Calculations with PBE (VASP 6.6.1) were used to establish which strain along [0001] under uniaxial stress brings the density of Lu3Ga5Ni (P-62m) to 9.237 g/cm³, with a tolerance of 0.005 g/cm³. At -1, -0.5, 0, +0.5 and +1 %, and at no other setting, runs could be performed.

At -0.5 %, the initial value is 9.313 g/cm³.

Because stretching a crystal usually lowers its density, a result that is too high points to 0 % as the next setting. That run gives 9.289 g/cm³.

A straight line through the last two runs reaches the target at about +1.08 %. The nearest available setting is +1 %, which gives 9.239 g/cm³.

With this value inside the tolerance, the search is complete.